**Dependence of the formation energy of BiSCl (Pnma) on share of Cl replaced by I**

A target formation energy of -0.7781 eV/atom, with a tolerance of 0.0080 eV/atom, is set for BiSCl (Pnma). The required share of Cl replaced by I is located by calculations with SevenNet-0+D3(BJ) in SevenNet 0.13.0. Calculations can be carried out at 0, 25, 50, 75 and 100 % and at no other settings.

At 0 %, a value of -0.8276 eV/atom is obtained in the first run. The first run was made at one end of the available settings, and its value was too low. Only settings on one side remain, so 25 % was run next. It gave -0.7791 eV/atom. The tolerance is met, and the search is concluded after two runs.